Finding a crystal with a given ionisation energy among films with (11-20) faces

Which of 9 films with (11-20) faces has an ionisation energy of 4.8 eV, within 0.1 eV? We calculated the ionisation energy one candidate at a time with r2SCAN+D4 in the unnamed code. Earlier calculations provide the mean nearest-neighbour distance for the candidates, as summarised in the table.

| candidate | crystal structure | film | mean nearest-neighbour distance (Å) |
|---|---|---|---|
| Zn2Cd2SeS3(11-20) | R3m | 8.0 Å | 2.3718 |
| ZnHgO2(11-20) | P3m1 | 6.8 Å | 1.9258 |
| GaAlAs2(11-20) | P3m1 | 8.0 Å | 2.4164 |
| AlN(11-20) | wurtzite | 9.4 Å | 1.8356 |
| LaAlO3(11-20) | R-3c | 10.7 Å | 1.9676 |
| Ga5In10Sb4As11(11-20) | – | 11 Å, Sb at the surface | 2.5593 |
| CaCu2S2(11-20) | P-3m1 | 11.5 Å | 2.3873 |
| Li4CuAgSb2(11-20) | R3m | 11.5 Å | 2.6364 |
| MgO(11-20) | wurtzite | 5.0 Å | 1.9165 |

In earlier results for films with (11-20) faces, the ionisation energy was mostly lower where the mean nearest-neighbour distance was larger. The search uses this as a guide.

A first calculation for CaCu2S2(11-20) yields an ionisation energy of 4.0 eV. As this falls short of the target, we moved to LaAlO3(11-20), a crystal with a smaller mean nearest-neighbour distance (1.9676 Å), which gives 6.4 eV. Since the result is too high, we chose Zn2Cd2SeS3(11-20), whose mean nearest-neighbour distance is larger at 2.3718 Å, and obtained 6.2 eV. Taken together, the results so far and the rule guiding the search place the wanted crystal at a mean nearest-neighbour distance between 2.3718 Å and 2.3873 Å, but none of the remaining untried candidates falls in that range. The closest result was that of CaCu2S2(11-20), at 4.0 eV, so the search ends here after three runs without a match.